Among 9 crystals of space group P6/mmm, we look for a volume per atom of 52.229 Å³, give or take 1.000 Å³. The candidates are calculated one after another using PBE in the unnamed plane-wave code. For every candidate, the mean atomic mass is already known and listed here.

| candidate | mean atomic mass (u) |
|---|---|
| TaBr4 | 100.11 |
| ScH5 | 8.33 |
| GaTl5 | 181.94 |
| KSb2O5 | 45.33 |
| Zr3O2 | 61.13 |
| Hf2W | 180.27 |
| TaAl2N3 | 46.16 |
| MoH8 | 11.56 |
| Zr2H3 | 37.09 |

Among crystals of space group P6/mmm, a higher mean atomic mass has mostly gone with a larger volume per atom in earlier results, which helps us decide what to try.

1. The search begins with Zr2H3, which gives 16.856 Å³.
2. Too low. We move to GaTl5, whose mean atomic mass is higher at 181.94 u, and get 52.416 Å³.

That matches the target of 52.229 Å³, so this is the crystal we were looking for, found after two runs.